To find a crystal among 9 crystals that contain tin whose band gap on the k-point mesh equals 2.02 eV within 0.09 eV, we calculated the band gap on the k-point mesh candidate by candidate using PBE+U in VASP. A gap below 0.1 eV counts as zero.

For each candidate, the volume per atom obtained in earlier calculations is given in the table below.

```
candidate      structure  volume per atom (Å³)
Ca3Gd4Pt4Sn13       P4/m                  25.6
NaCrSnO4            Imma                  12.8
K2Fe3SnF12          C2/m                  17.4
CrSnBiO5            C2/m                  15.6
Eu3Au4Sn4          I-43m                  28.7
EuNi9Sn2          P4/mbm                  13.9
Li2Mn2SnO6          Cmce                  11.7
Sr2MnSn2O7       P-42_1m                  17.7
EuAu4Sn2          I4/mcm                  23.7
```

Earlier results for crystals that contain tin link a larger volume per atom to a smaller band gap on the k-point mesh in most cases, and this tendency served as a guide in choosing among them. The initial calculation, for Eu3Au4Sn4, gives 0.00 eV. As the value lies below the target, the search continued with K2Fe3SnF12, which has a smaller volume per atom of 17.4 Å³ and gives 1.96 eV. Its value matches the target of 2.02 eV within the tolerance, so this is the crystal that was sought.